# Looking through films that contain tellurium for a set ionisation energy

Among 9 films that contain tellurium, we look for an ionisation energy of 5.245 eV, within 0.050 eV. Calculations with r2SCAN in VASP handle one candidate at a time. The crystal structures were relaxed beforehand with PBEsol. The band gap of every candidate is known from previous calculations. Here they are.

```
candidate          crystal structure    film  band gap (eV)
HgCdTe2(11-20)                  P3m1   9.2 Å            1.5
Zn3Hg2Te5(100)                 I-4m2   8.8 Å            1.3
Sn2TeS(010)                       Cm   6.4 Å            0.2
Zn4TeS3(11-20)                  P3m1   3.9 Å            3.4
Sn4Pb2Te3Se3(110)               P2/m   3.8 Å            0.5
Cs2TeI6(111)                   Fm-3m  20.1 Å            1.6
Y2TeO2(100)                   I4/mmm   3.9 Å            1.6
CdHg2Te3(010)                   Imm2  20.8 Å            0.6
YAgTe2(100)                  P-42_1m   3.5 Å            1.1
```

Past calculations on films that contain tellurium point to a trend. A larger band gap mostly comes with a higher ionisation energy. This guides the choice of candidates.

We start with Cs2TeI6(111). The calculation gives 5.880 eV. The result is too high. The next pick is CdHg2Te3(010), with a smaller band gap of 0.6 eV. It returns 5.211 eV. That result is close enough to the target of 5.245 eV. The search ends with this crystal.